Sought here is the share of Si replaced by Ga that gives Si5Ge2C3 (Cm) a lattice parameter c of 8.5221 Å within 0.0060 Å. The values come from PET-MAD-S 1.6 in UPET. At settings other than 0, 6.67, 10 and 20 %, no runs can be done.

The search begins at 6.67 %, with a result of 8.4563 Å.

Since the value is too low and a single run cannot tell the direction, 0 % is tried next, giving 8.4005 Å.

A straight line through the last two runs reaches the target at about 14.5 %. The nearest available setting, 10 %, gives 8.4713 Å.

Drawing a straight line through the last two points puts the target near 17.2 %, so 20 % comes next and gives 8.5214 Å.

This falls within the tolerance, so the search for 8.5221 Å ends with four runs.

Run log, in chronological order:

```json
[
  {"share replaced (%)": 6.67, "c (Å)": 8.4563},
  {"share replaced (%)": 0, "c (Å)": 8.4005},
  {"share replaced (%)": 10, "c (Å)": 8.4713},
  {"share replaced (%)": 20, "c (Å)": 8.5214}
]
```